I look among 13 crystals that contain nitrogen for one with an effective electron mass of 0.41 mₑ, within 0.02 mₑ. Each candidate is calculated separately with PW91 in VASP.

Before starting, I list the minimum direct gap of the candidates, which earlier calculations have already provided.

\begin{tabular}{lrr}
\hline
candidate & structure & minimum direct gap (eV) \\
\hline
MgGeN2 & R-3m & 2.67 \\
ScAlN2 & P-4m2 & 2.93 \\
ScAlN2 & P4/mmm & 0.73 \\
ScInN2 & P4/mmm & 0.68 \\
GaN & zinc blende & 1.56 \\
AlN & zinc blende & 4.04 \\
InAlN2 & R-3m & 2.11 \\
InAlN2 & P-4m2 & 1.04 \\
AlBN2 & P-4m2 & 3.09 \\
Li2CN2 & I4/mmm & 3.78 \\
AlGa2P2N & Imm2 & 0.38 \\
AlIn2N3 & Cmc2\_1 & 0.89 \\
GaAlN2 & P-4m2 & 2.68 \\
\hline
\end{tabular}

To pick candidates, I rely on what earlier results show for crystals that contain nitrogen: those with a larger minimum direct gap mostly have a larger effective electron mass.

My first calculation is for ScAlN2 (P4/mmm), which gives 0.24 mₑ. Too low. The next candidate should have a larger minimum direct gap, so I pick GaN (1.56 eV), which gives 0.14 mₑ. This does not follow the rule of thumb: the result for GaN is further from the target. So minimum direct gap is not everything, and the search goes on. Since the value is too low, I move to ScAlN2 (P-4m2), whose minimum direct gap is larger at 2.93 eV. The result is 0.64 mₑ. By a straight line through the two latest results, the target should lie at a minimum direct gap near 2.30 eV. The remaining crystal closest to this is InAlN2 (R-3m) (2.11 eV). Its result is 0.17 mₑ. The last two results, joined by a straight line, point to a minimum direct gap of about 2.53 eV. I pick MgGeN2, the nearest remaining candidate with 2.67 eV, which gives 0.40 mₑ. This is the crystal I was looking for, so the search ends after five runs.